Matching a target surface energy within a set of films with (10-10) faces

We have 12 films with (10-10) faces. We want one whose surface energy is 1.86 J/m², give or take 0.09 J/m². The surface energy comes from PET-OMat-S calculations in UPET, one crystal after another. Earlier calculations give the mean nearest-neighbour distance of each candidate:

| candidate | crystal structure | film | mean nearest-neighbour distance (Å) |
|---|---|---|---|
| Al3Ga3Sb3As2P(10-10) | P31m | 12.5 Å | 2.492 |
| Cr2AlC(10-10) | P6_3/mmc | 4.9 Å | 2.120 |
| ZnS(10-10) | P6_3mc | 7.6 Å | 2.239 |
| InAs(10-10) | wurtzite | 11.1 Å | 2.649 |
| CrMo3N4(10-10) | P-3m1 | 12.3 Å | 2.092 |
| SiC(10-10) | NiAs type | 7.4 Å | 1.986 |
| NiCuTe2(10-10) | P-3m1 | 7.2 Å | 2.583 |
| TiFeS2(10-10) | P-3m1 | 5.8 Å | 2.374 |
| V2C(10-10) | CdI2 type | 7.5 Å | 1.991 |
| TaW2N3(10-10) | P-62m | 8.6 Å | 2.130 |
| Ni2Ge(10-10) | P6_3/mmc | 7.0 Å | 2.371 |
| ReMo(10-10) | R-3m | 4.8 Å | 2.573 |

Among films with (10-10) faces, earlier results link mean nearest-neighbour distance and surface energy: those with a larger mean nearest-neighbour distance mostly have a lower surface energy. This helps us pick.

1. First candidate: NiCuTe2(10-10). Result: 0.33 J/m².
2. Below the target. Next candidate: TaW2N3(10-10), with a smaller mean nearest-neighbour distance of 2.130 Å. Result: 1.82 J/m².

So this is the crystal we were looking for.